The question addressed here is which biaxial strain in the (001) plane gives ZrO2 (P2_1/c) a band gap of 4.009 eV, to within 0.007 eV. Runs are carried out with r2SCAN in VASP 6.6.1. The geometries used here are not relaxed with the same method as the properties. They come from an earlier relaxation with PBE. Only the settings 0, +0.75, +1.5 and +2.25 % are available for these runs.

The first run, at 0 %, gives 4.153 eV.

Next is +1.5 %, which gives 4.056 eV. It was chosen because the first run, at an extreme of the range, gave a value above the target, so only one side of the range was left to search.

The last two points, joined by a straight line, meet the target at around +2.23 %. Taking the nearest available setting, +2.25 %, the result is 4.013 eV.

This falls within tolerance, so the search is complete after three runs.